**Crystals that contain carbon with a given formation energy**

The search seeks, among 10 crystals that contain carbon, one with a formation energy of 0.3669 eV/atom to within 0.0200 eV/atom, calculating each candidate in turn with revPBE+D3(BJ) in CP2K. The table lists the volume per atom of each candidate as obtained in earlier calculations.

```
candidate,structure,volume per atom (Å³)
Si5Sn2C,Cmm2,19.77
Ba2Ag2SeC,P-6m2,24.70
In6TeC3S2,Cm,22.03
Ba2Ag2TeC,P-6m2,26.78
Si3Ge2PbC2,P3m1,17.25
Ba2Ag2CS,P-6m2,23.47
Sr2CN2Cl2,C2/m,21.40
In6Te2C3S,Cm,23.37
Si3Ge2SnC2,P3m1,16.66
Si4GeSnC4,R3m,12.78
```

In earlier results for crystals that contain carbon, those with a larger volume per atom mostly showed a lower formation energy. Candidates are chosen with this in mind.

The first candidate, Si3Ge2PbC2, gives a formation energy of 0.5662 eV/atom.

To lower the result, Si5Sn2C, with a larger volume per atom of 19.77 Å³, is calculated next: 0.3647 eV/atom.

This crystal meets the criterion, and the search concludes after two runs.